### A wanted longitudinal speed of sound and where to find it among crystals that contain zirconium

In this example we search 11 crystals that contain zirconium for a longitudinal speed of sound of 6.364 km/s, allowing 0.080 km/s, and we calculate the longitudinal speed of sound of one candidate at a time with PET-OMat-S in UPET. The table below lists the mean atomic mass of every candidate, which is known in advance.

```
candidate           mean atomic mass (u)
ZrMn2SnO6 (R3)                     41.58
Zr2PC (P-3m1)                      56.36
ZrVZn (Imma)                       69.18
ZrTiSiN (R3m)                      45.30
ZrHfTiN3 (I4mm)                    59.93
ZrCr2MoN4 (P3m1)                   43.40
ZrHfCo4Si4 (Cmmm)                  61.78
Zr3HfCu2 (P2/m)                    96.54
ZrHfN (Pm)                         94.57
ZrIrSi2 (Pmn2_1)                   84.90
ZrHfAl2Fe2 (P-62m)                 72.56
```

Within crystals that contain zirconium, earlier results show that a lower longitudinal speed of sound is mostly found together with a higher mean atomic mass, and we let this guide the choice.

The search opens with ZrMn2SnO6, whose calculated longitudinal speed of sound is 6.753 km/s. As the last result is too high, we pick ZrTiSiN, whose mean atomic mass of 45.30 u is higher, and find 6.286 km/s. Since this is within the tolerance of the target, this crystal is the one we were looking for.